**The strain along [11-20] under uniaxial stress at which MgZnO2 (P-3m1) reaches the wanted transverse strain**

The transverse strain of MgZnO2 (P-3m1) should come to 0.317 %, within 0.060 %. I searched for the strain along [11-20] under uniaxial stress that does this, using PET-MAD-S 1.6 in UPET. Keep in mind that the settings are limited to -2.4, -1.2, +1.2 and +2.4 %.

The first run, at +2.4 %, gave -0.561 %. The value so far is too low. We know that a crystal that is stretched in one direction usually shrinks across it. So I tried +1.2 % next. It gives -0.283 %. From the last two runs, a linear estimate gives roughly -1.4 %. So I ran -1.2 %, the nearest setting. That gave 0.305 %. This lies within the tolerance of the target. The search took three runs.